Searching among crystals of space group P3m1 that contain palladium for a chosen density

Which of 9 crystals of space group P3m1 that contain palladium reaches a density of 13.9 g/cm³, within 0.1 g/cm³? To answer this, I computed the density of one candidate at a time with r2SCAN in VASP.

I list below the mean atomic mass of each candidate, which is known in advance.

\begin{tabular}{lr}
\hline
candidate & mean atomic mass (u) \\
\hline
PdTeSe & 104.3 \\
PdPtPI & 114.8 \\
Ni5Pd3Si2Ge2 & 67.8 \\
In3Ni2Cu3Pd4 & 89.8 \\
Pd7Si2Ge2 & 86.0 \\
CoNi2Pd3Si3 & 64.4 \\
V3Pd3Pt2Ge2 & 100.8 \\
AgAu3Pd & 161.0 \\
Ni3PdSiGe & 63.9 \\
\hline
\end{tabular}

For crystals of space group P3m1 that contain palladium, previous results indicate that the density is mostly higher when the mean atomic mass is higher. This guided my selection.

The search opened with Ni5Pd3Si2Ge2, which yielded 8.8 g/cm³. That is too low. Moving to a higher mean atomic mass, I calculated AgAu3Pd, whose mean atomic mass is 161.0 u, and found 13.9 g/cm³. This matches the target of 13.9 g/cm³ within the tolerance, so the search ended here after two runs.